## Adjusting the density of SrCaHf2O6 (P4/mmm) by pressure

Calculations with optB88-vdW in CP2K 2026.2 are carried out at several settings of pressure in order to determine where the density of SrCaHf2O6 (P4/mmm) reaches 7.14 g/cm³, within 0.02 g/cm³. Runs can be carried out at 0, 2.5, 5 and 10 GPa only.

An initial calculation at 0 GPa yields 7.02 g/cm³. At this stage the result is too low. It is known that pressure raises the density. The search therefore moves to 5 GPa, where the calculated value is 7.22 g/cm³. The straight line through the two latest results crosses the target at about 3.0 GPa. Accordingly, the next run is made at 2.5 GPa, the closest available setting. It gives 7.13 g/cm³. This result is within the tolerance, and the search ends after three runs.